### Worked solution: matching the band gap of Be4Se3S (P-43m) by choice of biaxial strain in the (111) plane

The task is to find the biaxial strain in the (111) plane that brings the band gap of Be4Se3S (P-43m) to 2.336 eV within 0.010 eV. I use PBE in Elk 10.4.9 for each run. For the calculations, I am limited to -3, -2, -1 and 0 %.

My first calculation is at -2 %, and the result is 2.439 eV. This is too high, and one run does not tell me which way to go, so I try 0 %. It gives 2.604 eV.

From the last two points, a straight line gives roughly -3.2 %. The closest setting I can use is -3 %, and it gives 2.335 eV. This is within the tolerance, so the search ends here after three runs.